For Sc4InN5 (R-3m), we look for the biaxial strain in the (0001) plane at which the volume per atom comes to 12.01 Å³, within 0.03 Å³. Each run is a calculation with PET-OMat-S in UPET. Calculations are available only at the following settings: 0, +1, +2 and +3 %.

Our starting point is 0 %, which gives 11.83 Å³. The value so far is too low. Since stretching a crystal usually gives it more volume, the next setting should lie on the side this indicates, so we try +2 %. It gives 12.19 Å³.

A straight line through the last two runs reaches the target at about +1.0 %. The nearest available setting is +1 %, which gives 12.01 Å³. With this, the target of 12.01 Å³ is met within the tolerance, and the search is complete.

To summarize, the table that follows gives each run in turn, in the order in which they were made.

| strain (%) | volume per atom (Å³) |
|---|---|
| 0 | 11.83 |
| 2 | 12.19 |
| 1 | 12.01 |